At which biaxial strain in the (111) plane does the mean nearest-neighbour distance of SiC (zinc blende) come to 1.8748 Å, within 0.0002 Å? I settle this with LDA calculations in Quantum ESPRESSO 7.5. The protocol allows runs at -1, -0.5, 0, +0.5 and +1 % and at no other settings.

At 0 %, the first calculation yields 1.8744 Å.

The last run left the value too low. Given that stretching a crystal usually moves its atoms apart, the next setting should be +0.5 %. With it I get 1.8754 Å.

No available setting meets the tolerance. The target of 1.8748 Å lies between the results for 0 % and +0.5 %, which are neighbouring settings, but neither result is close enough. The closer of the two is 0 %, at 1.8744 Å. A straight line between the two results reaches 1.8748 Å at about +0.20 %.